# Tuning the density of BiSbS3 (C2) by biaxial strain in the (100) plane

Target: a density of 4.785 g/cm³ for BiSbS3 (C2), within 0.020 g/cm³. The setting varied is biaxial strain in the (100) plane, and the density is calculated with PBE using GPAW. Runs are available only at 0, +1.2, +2.4 and +3.6 %.

A first calculation at 0 % returns 4.912 g/cm³. So far the value is too high, and stretching a crystal usually lowers its density. On that basis +1.2 % is next. Outcome: 4.832 g/cm³.

From the last two points, a linear estimate places the target at about +1.9 %. The run at +2.4 %, the closest setting, returns 4.757 g/cm³. The search ends without a match. The target of 4.785 g/cm³ lies between the results for +1.2 % and +2.4 %, two neighbouring settings, but neither is within tolerance. The closest is +2.4 %, with 4.757 g/cm³. A straight line between the two results reaches the target at about +2.0 %.

For reference, the runs are tabulated here in the sequence in which they were carried out.

| strain (%) | density (g/cm³) |
|---|---|
| 0 | 4.912 |
| 1.2 | 4.832 |
| 2.4 | 4.757 |